This entry records a search among 11 crystals that contain sulfur for a bulk modulus of 30.40 GPa, within 1.00 GPa. I run PET-OMat-S+D3(BJ) in UPET 0.3.1 for one candidate at a time.

For reference, here is the volume per atom of every candidate from earlier calculations.

| candidate | structure | volume per atom (Å³) |
|---|---|---|
| InS | C2/m | 22.4 |
| YAgTeS | Pmm2 | 24.6 |
| PtSnSe2S2 | Pm | 21.1 |
| ZrSn2Se2S4 | P3m1 | 23.2 |
| InBi3S6 | R-3m | 24.6 |
| LiInS2 | I-42d | 22.1 |
| ScInB2S6 | R-3 | 19.0 |
| WMoSe3S | P2_1/m | 19.3 |
| WMoTe2S2 | P-6m2 | 20.5 |
| YBiSe2S | R3m | 26.9 |
| As4Se3S3 | Cm | 22.0 |

Earlier results for crystals that contain sulfur show that those with a larger volume per atom mostly have a lower bulk modulus. I use this to guide the choice.

1. Starting with InBi3S6, I obtain a bulk modulus of 36.15 GPa.
2. That is too high, so I take a crystal with a larger volume per atom: YBiSe2S, with 26.9 Å³. It gives 30.53 GPa.

This crystal meets the target within the tolerance, and I stopped after two runs.